### Locating the share of As replaced by Sb at which Al7As4P3 (C2) attains a given lattice parameter a

For Al7As4P3 (C2), the share of As replaced by Sb is sought at which the lattice parameter a equals 13.14 Å to within 0.03 Å. The calculations employ PBE and were run in GPAW. Runs are possible at 0, 25, 50, 75 and 100 % and at no other settings.

The initial run was made at 25 % and produced 12.74 Å. The result lies below the target. Since one run alone does not indicate the direction of change, a further calculation was performed at 75 %. It gave 13.01 Å. On a straight-line estimate through the last two results, the target lies at about 99 %. The next run was therefore made at 100 %, the nearest possible setting, and gave 13.16 Å. The search is therefore complete, having required three runs in total.

The following table records each of these runs in the sequence in which it was performed.

| share replaced (%) | a (Å) |
|---|---|
| 25 | 12.74 |
| 75 | 13.01 |
| 100 | 13.16 |